Search among crystals that contain scandium for a target bulk modulus

The aim was to find which of 10 crystals that contain scandium had a bulk modulus of 139 GPa, within 6 GPa. The bulk modulus was calculated for one candidate at a time with PET-OMat-S in UPET 0.3.1. Values of the mean nearest-neighbour distance were available from earlier calculations for all candidates. They are collected in the table below.

| candidate | structure | mean nearest-neighbour distance (Å) |
|---|---|---|
| Sc2Al6Ga3InP12 | P1 | 2.40 |
| ScAl3Ga2N6 | C2/m | 2.05 |
| Sr2ScVO6 | P4/mmm | 2.10 |
| Y2Sc3InP6 | Cm | 2.70 |
| Sc3AlSi | Pm-3m | 2.69 |
| Sc3InN | Pm-3m | 2.42 |
| Sc2HfNbAg4 | Pmm2 | 2.91 |
| ScAlBr2Cl4 | P-1 | 2.42 |
| YSc2N3 | I4/mmm | 2.23 |
| NaLi6Sc | R-3m | 2.99 |

The choice of the next candidate was guided by earlier results for crystals that contain scandium: in these, a larger mean nearest-neighbour distance was mostly found together with a lower bulk modulus.

1. The first calculation, for NaLi6Sc, gave a bulk modulus of 15 GPa.
2. Being too low, this pointed to a crystal with a smaller mean nearest-neighbour distance. The choice was Sc2Al6Ga3InP12, with 2.40 Å, and it gave 72 GPa.
3. The value fell short of the target, so the search moved to a smaller mean nearest-neighbour distance, taking Sr2ScVO6 (2.10 Å). It gave 141 GPa.

This crystal satisfied the target within the tolerance, and no further candidates were checked.